# Identifying a crystal with a target band gap among crystals of space group Imm2 that contain carbon

We sought, among 10 crystals of space group Imm2 that contain carbon, a crystal with a band gap of 0.94 eV to within 0.04 eV. Candidates were calculated one after another with PBE using GPAW 26.7.0.

For each candidate, the mean nearest-neighbour distance is already available from earlier calculations and is given in the table below.

```json
[
  {"candidate": "HfSi4C5", "mean nearest-neighbour distance (Å)": 1.9222},
  {"candidate": "NbWC2", "mean nearest-neighbour distance (Å)": 2.2041},
  {"candidate": "Nb2TeC", "mean nearest-neighbour distance (Å)": 2.4356},
  {"candidate": "Li3SiC2", "mean nearest-neighbour distance (Å)": 1.8722},
  {"candidate": "WMoC2", "mean nearest-neighbour distance (Å)": 2.1997},
  {"candidate": "TiTaNbC3", "mean nearest-neighbour distance (Å)": 2.2018},
  {"candidate": "TiSi4C5", "mean nearest-neighbour distance (Å)": 1.9104},
  {"candidate": "Si4SnC5", "mean nearest-neighbour distance (Å)": 1.9181},
  {"candidate": "ZrSi4C5", "mean nearest-neighbour distance (Å)": 1.9222},
  {"candidate": "Si2PbC3", "mean nearest-neighbour distance (Å)": 1.9502}
]
```

Earlier results establish a tendency within crystals of space group Imm2 that contain carbon: those with a larger mean nearest-neighbour distance mostly have a smaller band gap. The candidates were chosen with this in mind.

We began with Si2PbC3, for which the band gap is 0.80 eV.

As the result falls short of the target, we turned to a crystal with a smaller mean nearest-neighbour distance, namely TiSi4C5 (1.9104 Å), which yields 1.27 eV.

With the value above the target, the search moved to HfSi4C5, a crystal with a larger mean nearest-neighbour distance (1.9222 Å), which gives 0.79 eV.

With the value below the target, the search moved to Si4SnC5, a crystal with a smaller mean nearest-neighbour distance (1.9181 Å), which gives 0.93 eV.

This crystal thus satisfies the target of 0.94 eV within the tolerance and is the one sought.